## Screening sulfur-doped crystals that contain selenium for a prescribed gap between filled and empty levels

Calculations with PBE+D3(BJ) in VASP are used to search 12 sulfur-doped crystals that contain selenium for one with a gap between filled and empty levels of 0.33 eV, within 0.05 eV. Only one candidate is calculated at a time. The following values of the distance to the site's neighbours are available from earlier calculations.

| candidate | crystal structure | defect | mean distance to neighbours (Å) |
|---|---|---|---|
| ZrHfSe4 | P-3m1 | S-doped, cell of 36 atoms | 2.54 |
| Sb4Te3Se3 | P-1 | S-doped, cell of 30 atoms | 2.95 |
| WMoSe4 | P-6m2 | S-doped, cell of 24 atoms | 2.40 |
| Sc2BiSbTe2Se4 | P1 | S-doped, cell of 30 atoms | 2.67 |
| W3MoSe8 | Pmm2 | S-doped, cell of 24 atoms | 2.41 |
| Bi6TeSe5 | P3m1 | S-doped, cell of 36 atoms | 2.76 |
| MoSe2 | P6_3/mmc | S-doped, cell of 24 atoms | 2.40 |
| Ga4TeSe3 | P3m1 | S-doped, cell of 32 atoms | 2.40 |
| Bi4Se3 | R-3m | S-doped, cell of 28 atoms | 2.79 |
| BiSbSe2Br2 | P2_1/m | S-doped, cell of 24 atoms | 2.62 |
| Mo4Te3Se5 | P3m1 | S-doped, cell of 36 atoms | 2.41 |
| Hg3AsSe4I | P6_3mc | S-doped, cell of 36 atoms | 2.50 |

For sulfur-doped crystals that contain selenium, earlier results indicate that the gap between filled and empty levels is mostly smaller where the distance to the site's neighbours is larger. This trend is used in choosing the next candidate.

For S-doped ZrHfSe4, taken first, the gap between filled and empty levels comes out as 0.13 eV.

This is too low, so a crystal with a smaller distance to the site's neighbours is taken next: S-doped Mo4Te3Se5, whose distance to the site's neighbours is 2.41 Å. It gives 0.36 eV.

The search is concluded here, as this crystal gives the required value.